# Selecting from crystals of space group P3m1 that contain carbon by elastic constant C33

We calculate the elastic constant C33 of 10 crystals of space group P3m1 that contain carbon one after another, with PBE in the unnamed code, until one lands within 20.00 GPa of 111.52 GPa. Each candidate already has a calculated mean nearest-neighbour distance. The values are these:

```
candidate  mean nearest-neighbour distance (Å)
HfVWC3                                  2.1711
NbMo3C2N2                               2.1758
Si3SnC2                                 1.9953
Si4GeC5                                 1.9041
Ge2Pb3C                                 2.5559
GePbC2                                  2.0669
Si2Ge2SnC                               2.2964
Ge2Sn3C                                 2.4522
WSi3C4                                  1.9125
Si3Ge2C                                 2.1649
```

For crystals of space group P3m1 that contain carbon, earlier results link a larger mean nearest-neighbour distance to a lower elastic constant C33 in most cases. The search uses this to pick candidates.

We start with Si3Ge2C. Its elastic constant C33 comes out as 231.85 GPa. The result exceeds the target. We move to a larger mean nearest-neighbour distance and pick Si2Ge2SnC (2.2964 Å), which gives 160.41 GPa. A straight line through the last two results puts the target at a mean nearest-neighbour distance of about 2.3864 Å. Of the remaining candidates, Ge2Sn3C comes closest (2.4522 Å) and gives 122.19 GPa. The value falls within the tolerance, which makes this the crystal the search looks for.